Finding the pressure at which CdS (P6_3mc) reaches a target volume per atom

To locate the pressure at which CdS (P6_3mc) attains a volume per atom of 24.2 Å³ within 0.1 Å³, we performed PET-MAD-S 1.6 calculations in UPET 0.3.1 at several settings. The setup permits computations at 0, 1.5, 3 and 4.5 GPa, and no further settings are included in the series.

At 0 GPa, the starting point of the search, the result is 25.4 Å³. As the current result is too high and pressure lowers the volume per atom, the search continues on the side this indicates, with 1.5 GPa. That run gives 24.8 Å³. The linear estimate from the last two runs places the target at roughly 3.0 GPa, so the next run is made at 3 GPa, the nearest setting available. It gives 24.2 Å³. The target of 24.2 Å³ is thus met within the tolerance, which concludes the search.